This part searches for a value of the strain along [110] under uniaxial stress that brings the transverse strain of YInN2 (P4/nmm) to 0.287 %. Results within 0.040 % count as a match. The method is PET-MAD-S 1.6+D3(BJ), and the program is UPET. Runs are possible only at the following settings: -1.6, -0.8, +0.8 and +1.6 %.

The first calculation is at +0.8 %. The result is -0.176 %.
So far the result is too low. Since a crystal that is stretched in one direction usually shrinks across it, the next setting should be -0.8 %. The run with -0.8 % gives 0.179 %.
Following a straight line through the last two points, the target lies near -1.29 %. The next run is therefore at -1.6 %. It gives 0.370 %.
The target of 0.287 % cannot be met with the available settings. It lies between the results of the neighbours -1.6 % and -0.8 %. Both results are outside the tolerance. The nearest is -1.6 %, at 0.370 %. The target would be reached at about -1.25 % on a straight line between them.